Task: find the biaxial strain in the (001) plane at which Nb (bcc) has a mean nearest-neighbour distance of 2.8386 Å, give or take 0.0010 Å. Each run uses PBEsol in the unnamed code. Only a fixed set of settings is allowed: -1.5, -0.75, 0, +0.75 and +1.5 %.

We start at 0 %. The result is 2.8319 Å. The result so far is too low. Physics gives a guide here: stretching a crystal usually moves its atoms apart. Following it, we choose +1.5 % and obtain 2.8443 Å. A linear estimate from the last two points puts the target near +0.81 %. We run at +0.75 %, the closest setting on offer, and get 2.8386 Å. This meets the target of 2.8386 Å. We stop here.